### Tuning the density of Ca4HfN4 (P-1) by biaxial strain in the (100) plane

The question is which biaxial strain in the (100) plane brings the density of Ca4HfN4 (P-1) to 4.466 g/cm³, within 0.010 g/cm³. It is answered with PBEsol in Quantum ESPRESSO 7.5. The data set covers -2, -1, 0, +1 and +2 % and no other settings.

The search begins at -2 %, with a result of 4.516 g/cm³. Because stretching a crystal usually lowers its density, a value that is too high calls for a move to 0 %. The run with 0 % gives 4.416 g/cm³. By a straight line through the last two points, the target lies at about -1.0 %. Nearest setting: -1 %. Result: 4.466 g/cm³. That is within the tolerance. In total the search took three runs.